**Looking through crystals that contain scandium for a suitable volume per atom**

There are 10 crystals that contain scandium to choose from, and the one wanted has a volume per atom of 26.0 Å³, to within 0.5 Å³. Its volume per atom is found by calculations with PBE in VASP, done for one candidate after another.

The following table gives the mean atomic mass of all candidates, which is known beforehand.

```
candidate    structure  mean atomic mass (u)
ScAl3N4             Pm                  22.7
Sc2Ta      cubic Laves                  90.3
ScBi         CsCl type                 127.0
ScB2P3          P6/mmm                  26.6
Sc2InN3          P-3m1                  41.1
ScPtCl4         P4/mmm                  63.6
Sc4Hf            Pm-3m                  71.7
ScSi         rock salt                  36.5
ScAl3As4         P-43m                  53.2
Sc3ZrF2           Pmmm                  44.0
```

For crystals that contain scandium, previous calculations suggest that a higher mean atomic mass usually goes together with a larger volume per atom. The search made use of this trend.

Starting with Sc4Hf, the volume per atom comes out as 25.1 Å³. Since the result is below the target, a crystal with a higher mean atomic mass is chosen next. This is Sc2Ta, whose mean atomic mass is 90.3 u, and it gives 21.0 Å³. The result for Sc2Ta moved away from the target, against the rule of thumb, so the mean atomic mass is not all that counts. The search goes on from here. Since the result is below the target, a crystal with a higher mean atomic mass is chosen next. This is ScBi, whose mean atomic mass is 127.0 u, and it gives 25.9 Å³. Since this lies within the tolerance, this crystal is the one being searched for.